The question was at which biaxial strain in the (001) plane the minimum direct gap of Sc2AsPO8 (I-4m2) would reach 4.29 eV, within 0.01 eV. Calculations with PBE in VASP were used to answer it. Relaxation of the crystal structures had been carried out earlier, with r2SCAN. Calculations could be performed at -1.5, -0.75, 0, +0.75 and +1.5 %, and at these settings alone.

The first run, at -1.5 %, gave 4.39 eV. The first run used the extreme setting at one end of the available range, and its value was already too high. Only settings on one side of it could therefore bring the value down, and the next run used -0.75 %, which gave 4.36 eV.

A straight line through the last two runs reached the target at about +1.00 %. The nearest available setting was +0.75 %, which gave 4.29 eV. With this value inside the tolerance, the search was complete after three runs.